The task is to find a crystal with a minimum direct gap of 5.07 eV among 11 crystals of space group Cm. A result within 0.10 eV counts. We run GLLB-SC in GPAW 26.7.0, one candidate at a time. All structures had already been relaxed with PBEsol. The calculations here used those structures.

To guide the choice, we use the mean atomic mass. It is known for all candidates, as listed below.

| candidate | mean atomic mass (u) |
|---|---|
| Al2In2As3P | 67.42 |
| K4AgAuSbAs | 82.24 |
| Si5SnC6 | 27.60 |
| GaAl3N4 | 25.84 |
| Si5GeC6 | 23.76 |
| InAlSb2 | 96.33 |
| MgCd5TeSe5 | 92.40 |
| Si5PbC6 | 34.97 |
| CsRb3Se6 | 86.31 |
| AlGaIn2P4 | 56.28 |
| AlBN2 | 16.45 |

We can use a trend seen in crystals of space group Cm. Those with a higher mean atomic mass mostly have a smaller minimum direct gap.

Our first calculation is for Si5GeC6. It gives 2.73 eV. With the result below the target, the search moved to AlBN2, whose mean atomic mass is lower at 16.45 u, and obtained 5.14 eV. This crystal meets the target, 5.07 eV, and we stop after two runs.